### Finding the number of layers that gives AlN (P-6m2) a chosen band gap

For AlN (P-6m2), I searched for the number of layers that gives a band gap of 2.192 eV within 0.020 eV, using calculations with rVV10 in Quantum ESPRESSO. The settings available to me were 1, 2, 3 and 4 layers, and no others.

My first run, at 2 layers, gave 2.377 eV. The value was above the target, but with only one run I did not know in which direction to change the setting. I therefore tried 4 layers next and got 2.186 eV. The run at 4 layers gave 2.186 eV, which is close enough to 2.192 eV. In total I needed two runs.